Our task concerns MgZnSe2 (R-3m). We look for the strain along [0001] under uniaxial stress at which its mean nearest-neighbour distance is 2.7141 Å, within 0.0008 Å. The calculations use PBE and run in Quantum ESPRESSO. Keep in mind that only a few settings are available. They are -2, -1, 0, +1 and +2 %.

First we try 0 %. We obtain 2.7043 Å.

The current value is too low. Here the physics helps, since stretching a crystal usually moves its atoms apart. The next setting is therefore +2 %. It gives 2.7138 Å.

This result is within the tolerance. No more runs are needed.